Target: density of states near the Fermi level of 0.9 states/eV per atom, tolerance 0.1 states/eV per atom, among 10 crystals of space group P-3m1 that contain molybdenum. Density of states near the Fermi level is computed per candidate, using r2SCAN in VASP 6.6.1. Earlier calculations supply mean nearest-neighbour distance for all candidates, listed below.

```
candidate  mean nearest-neighbour distance (Å)
Ru3Mo2                                  2.6724
Ti2MoN3                                 2.1197
NiMo2                                   2.6524
Pt3Mo2                                  2.7372
TiMoN2                                  2.1381
Zr2MoN3                                 2.2381
W2Mo                                    2.7415
Ta2MoC3                                 2.2131
Mo4BP2C                                 2.2639
Hf2MoCN2                                2.2341
```

Guide for the selection: in earlier results for crystals of space group P-3m1 that contain molybdenum, mean nearest-neighbour distances and densities of states near the Fermi level mostly rise together.

1. Starting point Ti2MoN3, result 0.5 states/eV per atom.
2. Result too low. Next candidate Mo4BP2C, mean nearest-neighbour distance 2.2639 Å, larger than before. Result 0.6 states/eV per atom.
3. A straight line through the last two results puts the target at a mean nearest-neighbour distance of about 2.6965 Å. Closest remaining: Ru3Mo2 (2.6724 Å), giving 0.9 states/eV per atom.

This crystal is the one the search was looking for.